The task is to find which of 14 crystals that contain caesium reaches a mean nearest-neighbour distance of 2.96 Å ±0.04 Å. Candidates are run one by one with PBEsol in the unnamed code.

Candidates and their known mean atomic mass:

\begin{tabular}{lr}
\hline
candidate & mean atomic mass (u) \\
\hline
Cs6Br4O (R-3c) & 103.01 \\
CsAsH2O4 (P2\_1/m) & 34.23 \\
Cs3RbH4 (Pm-3m) & 61.03 \\
Cs6BrCl3O (R-3c) & 90.88 \\
Cs2NF (Imm2) & 74.71 \\
Cs2PbS3 (Cmcm) & 94.87 \\
Cs2InAgF6 (Fm-3m) & 60.25 \\
CsRbSnCl6 (F-43m) & 61.09 \\
CsF (rock salt) & 75.95 \\
Cs4CdAsP (R3m) & 107.14 \\
CsRbOs4O12 (I-4m2) & 65.07 \\
Cs2WBr3Cl3 (R3m) & 88.41 \\
Cs2InAgCl6 (Fm-3m) & 70.12 \\
Cs3SrPb2Cl9 (P-3m1) & 81.32 \\
\hline
\end{tabular}

The choice uses a trend from earlier results for crystals that contain caesium: where the mean atomic mass is higher, the mean nearest-neighbour distance is mostly larger too.

Starting with Cs2InAgCl6: 2.77 Å.

Too low. A higher mean atomic mass should help, so the next candidate is CsF, with a mean atomic mass of 75.95 u. It gives 2.98 Å.

So this one matches 2.96 Å, and the search ends here.